**How I found the biaxial strain in the (001) plane for a chosen strain normal to the plane in W3MoO12 (P4mm)**

At what biaxial strain in the (001) plane does W3MoO12 (P4mm) reach a strain normal to the plane of 0.9 %, within 0.2 %? I worked it out with PET-MAD-S 1.6 calculations in UPET 0.3.1. Keep in mind that I can only compute at -1.5, -0.75, +0.75 and +1.5 %.

My first run was at -1.5 %, which gives 1.9 %. The current value is too high. I went to -0.75 % because a crystal that is stretched in a plane usually gets thinner across it, and that run returned 0.9 %. That falls inside the tolerance, and the search took two runs in total.